# The biaxial strain in the (001) plane needed for a chosen band gap in Mg2C3 (Pnnm)

Target: a band gap of 2.03 eV for Mg2C3 (Pnnm), with a tolerance of 0.02 eV. We vary the biaxial strain in the (001) plane and calculate each case with BEEF-vdW in VASP 6.6.1. The settings we can actually compute are -3.6, -2.4, -1.2 and 0 %, and no others.

The first calculation is at 0 %, and it gives 1.79 eV. The first run used a setting at the end of the range. Its result was too low. Only settings on one side remain. The next run uses −1.2 %. It gives 1.91 eV. Fit a straight line to the last two results and the target lands at roughly −2.4 %. At −2.4 %, the nearest setting, we get 2.04 eV. The search ends at −2.4 % with 2.04 eV, after three runs.